From 9 crystals that contain gallium, find one with a formation energy of −0.5618 eV/atom, to within 0.0100 eV/atom. Candidates are calculated singly with LDA in CP2K.

Earlier calculations give the following values of volume per atom for the candidates.

| candidate | structure | volume per atom (Å³) |
|---|---|---|
| Al2GaInO6 | P-6m2 | 10.72 |
| Al3GaInP5 | R3m | 20.88 |
| AlGaInSb3 | Cm | 29.87 |
| AlGa3In4N8 | Pm | 13.04 |
| Cr4AlGaC2 | P-6m2 | 10.48 |
| Al3Ga2InSb4P2 | C2 | 25.93 |
| GaIn4As5 | Imm2 | 26.50 |
| Ga8Te3Se3S2 | P3m1 | 25.04 |
| AlGa2SbAs2 | C2 | 24.04 |

For crystals that contain gallium, earlier results suggest that a larger volume per atom mostly comes with a higher formation energy. The candidates are picked with this in mind.

The first candidate is Al2GaInO6, with a formation energy of −2.2849 eV/atom. That is too low, so a crystal with a larger volume per atom comes next: AlGaInSb3, with a volume per atom of 29.87 Å³. It gives −0.1404 eV/atom. From the last two results, a linear estimate points to a volume per atom of about 26.11 Å³. Of the remaining crystals, Al3Ga2InSb4P2, at 25.93 Å³, is nearest. It gives −0.2356 eV/atom. A straight line through the last two results puts the target at a volume per atom of about 12.43 Å³. Of the crystals left, AlGa3In4N8 comes nearest (13.04 Å³) and gives −0.5577 eV/atom. Match found. The search is complete after four runs.